Which of 12 crystals that contain ruthenium has a density of states near the Fermi level of 0.641 states/eV per atom, within 0.040 states/eV per atom? To find out, the density of states near the Fermi level is calculated with PW91 in GPAW, one candidate at a time. The geometry of each crystal came from an earlier relaxation with PBE, a method other than the one used for the values here. For every candidate, the mean atomic mass is known in advance and given in the following table.

```
candidate           mean atomic mass (u)
RuBiO3 (R3c)                       71.61
Pt3RuSi3Ge (Pm)                   105.40
TiTaRu2 (P4/mmm)                  107.74
LaTiRuSnO6 (F-43m)                 50.26
MgRuAs2 (R3m)                      68.80
Al2RhRu (P4/mmm)                   64.49
TaRu2W (Pmmm)                     141.73
NbRuB (P-62m)                      68.26
TaNbRu2 (Pmmm)                    119.00
NiPtRu2 (P3m1)                    113.98
MgRuSb2 (R3m)                      92.22
Ni3RuSi3Ge (Pm)                    54.25
```

In earlier calculations on crystals that contain ruthenium, a higher mean atomic mass has mostly been accompanied by a higher density of states near the Fermi level, which gives the search a sensible direction.

1. First in line is LaTiRuSnO6, with a calculated density of states near the Fermi level of 0.347 states/eV per atom.
2. That is too low, so the next candidate should have a higher mean atomic mass: RuBiO3, with 71.61 u. It gives 0.690 states/eV per atom.
3. Following a straight line through the last two points leads to a mean atomic mass of about 68.56 u. The best match left is MgRuAs2, with 68.80 u, and the calculation returns 0.920 states/eV per atom.
4. Contrary to the rule of thumb, MgRuAs2 lands further from the target, a reminder that the mean atomic mass does not tell the whole story. The search continues from here. Being too high, the result points towards a lower mean atomic mass, so Ni3RuSi3Ge is tried next. Its mean atomic mass is 54.25 u, and it yields 0.240 states/eV per atom.
5. Drawing a straight line through the two latest results suggests a mean atomic mass of roughly 62.83 u. The nearest remaining candidate is Al2RhRu, at 64.49 u, which yields 0.432 states/eV per atom.
6. A straight line through the last two results puts the target at a mean atomic mass of about 75.64 u. Of the crystals left, NbRuB comes closest with 68.26 u, and it gives 0.650 states/eV per atom.

With that, the target of 0.641 states/eV per atom is met within the tolerance, and the search has found its crystal after six runs.